Among 13 crystals of space group P4mm, the aim is to find one whose formation energy is -1.506 eV/atom, within 0.050 eV/atom. Each candidate is calculated in turn with rev-vdW-DF2 using VASP 6.6.1.

Earlier calculations give the mean nearest-neighbour distance of each candidate, as listed below.

| candidate | mean nearest-neighbour distance (Å) |
|---|---|
| MnBiO3 | 2.0159 |
| MgGe2O3 | 2.0243 |
| Al3NiCuRu | 2.5367 |
| GePbO2 | 2.1503 |
| CoIrSb2O6 | 2.0257 |
| ZnPbS2 | 2.5591 |
| Zn4SnTe4Se | 2.7938 |
| Mg2CdSnO4 | 2.0822 |
| MgSn5S6 | 2.6702 |
| ZnCdPbO3 | 2.1692 |
| CaZnSn2O4 | 2.1559 |
| CdGe2SnO4 | 2.1045 |
| Al3NiCuPt | 2.5590 |

For crystals of space group P4mm, earlier results suggest that the formation energy is mostly higher where the mean nearest-neighbour distance is larger. The choice of candidates follows this trend. Starting with CdGe2SnO4, the formation energy comes out at -1.074 eV/atom. Since the value is too high, the search turns to a smaller mean nearest-neighbour distance, choosing MnBiO3 (2.0159 Å). It gives -1.528 eV/atom. That matches the target of -1.506 eV/atom, and the search stops with this crystal.